Solution: the pressure needed for a given minimum direct gap of TaNb2AsO10 (Pm)

At which pressure does the minimum direct gap of TaNb2AsO10 (Pm) reach 1.60 eV, within 0.02 eV? Calculations with r2SCAN in VASP 6.6.1 answer this. Only the settings 0, 4, 8, 12 and 16 GPa are available for the runs, so the answer has to be one of these.

A first run is made at 8 GPa, and it gives 1.36 eV.
The value lies below the target, but from one run we cannot tell which way to move. A run at 16 GPa gives 1.60 eV.
This is within the tolerance of the target, so the search ends here.